The question is which of 11 crystals of space group P3m1 reaches an effective electron mass of 0.098 mₑ, within 0.006 mₑ. Candidates are calculated one after another using PBE+D3 in SIESTA. Earlier calculations give the minimum direct gap of every candidate:

| candidate | minimum direct gap (eV) |
|---|---|
| LiAuIBr | 0.9 |
| Zn2TeSe | 0.6 |
| MgCd5Se4S2 | 1.0 |
| Cd5HgSe4S2 | 0.4 |
| ZnPbTe2 | 1.0 |
| Cd5SnSe4S2 | 0.8 |
| Cd2PbTe3 | 1.3 |
| HgPbSe2 | 1.0 |
| MgZnPI | 1.0 |
| ZnCd5Se4S2 | 0.8 |
| Ga4TeSeS2 | 0.4 |

Guide for the choice: in earlier results for crystals of space group P3m1, minimum direct gap and effective electron mass mostly rise together, a larger minimum direct gap with a larger effective electron mass. MgZnPI is calculated first and gives 0.207 mₑ. The value lies above the target. A smaller minimum direct gap is called for, and ZnCd5Se4S2, at 0.8 eV, gives 0.097 mₑ. That matches the target of 0.098 mₑ within the tolerance. Search done after two runs.